Question: at which biaxial strain in the (100) plane does the minimum direct gap of SiGeO4 (Cmmm) come to 4.728 eV, within 0.030 eV? I answer it with G0W0@PBEsol calculations in VASP. Before computing the values, I relaxed the structures with PBE. The available settings are -1, -0.5, 0, +0.5 and +1 %, and nothing in between.

I begin with +0.5 % and get 4.911 eV. Too high. One run does not show which way to go, so I try +1 %. It gives 4.740 eV. That meets the target of 4.728 eV, and I end the search.